Which of 17 films with (111) faces has a surface energy of 2.94 J/m², within 0.10 J/m²? We calculate the surface energy one candidate at a time with PBEsol in VASP 6.6.1. Earlier work has given us the mean nearest-neighbour distance for all candidates, shown in the following table.

```json
[
  {"candidate": "FePd3(111)", "crystal structure": "Cu3Au type", "film": "8.8 Å", "mean nearest-neighbour distance (Å)": 2.604},
  {"candidate": "TiPd3(111)", "crystal structure": "Cu3Au type", "film": "6.7 Å", "mean nearest-neighbour distance (Å)": 2.663},
  {"candidate": "In2Pt(111)", "crystal structure": "antifluorite", "film": "3.7 Å", "mean nearest-neighbour distance (Å)": 2.718},
  {"candidate": "Li2Se(111)", "crystal structure": "antifluorite", "film": "13.7 Å", "mean nearest-neighbour distance (Å)": 2.553},
  {"candidate": "Mg3Sn(111)", "crystal structure": "Cu3Au type", "film": "10.3 Å", "mean nearest-neighbour distance (Å)": 3.124},
  {"candidate": "CdPt3(111)", "crystal structure": "Cu3Au type", "film": "11.5 Å", "mean nearest-neighbour distance (Å)": 2.780},
  {"candidate": "Ta(111)", "crystal structure": "bcc", "film": "4.7 Å", "mean nearest-neighbour distance (Å)": 2.589},
  {"candidate": "Mg2Si(111)", "crystal structure": "antifluorite", "film": "7.3 Å", "mean nearest-neighbour distance (Å)": 2.698},
  {"candidate": "LiGa3(111)", "crystal structure": "Cu3Au type", "film": "7.0 Å", "mean nearest-neighbour distance (Å)": 2.823},
  {"candidate": "LaSn3(111)", "crystal structure": "Cu3Au type", "film": "5.5 Å", "mean nearest-neighbour distance (Å)": 3.199},
  {"candidate": "MgZr3(111)", "crystal structure": "Cu3Au type", "film": "5.1 Å", "mean nearest-neighbour distance (Å)": 2.929},
  {"candidate": "LaB6(111)", "crystal structure": "Pm-3m", "film": "9.5 Å", "mean nearest-neighbour distance (Å)": 1.828},
  {"candidate": "Cs2TeI6(111)", "crystal structure": "Fm-3m", "film": "6.7 Å", "mean nearest-neighbour distance (Å)": 3.145},
  {"candidate": "Te(111)", "crystal structure": "Pm-3m", "film": "3.6 Å", "mean nearest-neighbour distance (Å)": 2.817},
  {"candidate": "Al2Cu(111)", "crystal structure": "antifluorite", "film": "9.9 Å", "mean nearest-neighbour distance (Å)": 2.458},
  {"candidate": "Co3Mo(111)", "crystal structure": "Cu3Au type", "film": "8.2 Å", "mean nearest-neighbour distance (Å)": 2.406},
  {"candidate": "CoCu3(111)", "crystal structure": "Cu3Au type", "film": "4.1 Å", "mean nearest-neighbour distance (Å)": 2.417}
]
```

Among films with (111) faces, a larger mean nearest-neighbour distance has mostly gone with a lower surface energy in earlier results, which helps us decide what to try. Our first calculation is for CdPt3(111), and it gives a surface energy of 1.46 J/m². With the result below the target, the next choice is Co3Mo(111), which has a smaller mean nearest-neighbour distance of 2.406 Å. Its result is 2.87 J/m². That matches the target of 2.94 J/m², so this is the crystal we were looking for, found after two runs.